**Finding the biaxial strain in the (001) plane that gives MgCd3S4 (Cmmm) a chosen mean nearest-neighbour distance**

For MgCd3S4 (Cmmm), a mean nearest-neighbour distance of 2.61 Å is targeted, with a tolerance of 0.01 Å. The biaxial strain in the (001) plane is varied, and each setting is calculated with PBE in GPAW. Runs could be carried out at -3.6, -2.4, -1.2 and 0 % and at no other setting.

The initial setting is 0 %. It gives 2.69 Å. It is known that stretching a crystal usually moves its atoms apart. With the current value too high, this fixes the side on which the next setting lies. The run at -1.2 % gave 2.67 Å. The direction was correct, but the step was too short. At -3.6 %, the result is 2.61 Å. This result lies within the tolerance, so the search ends here.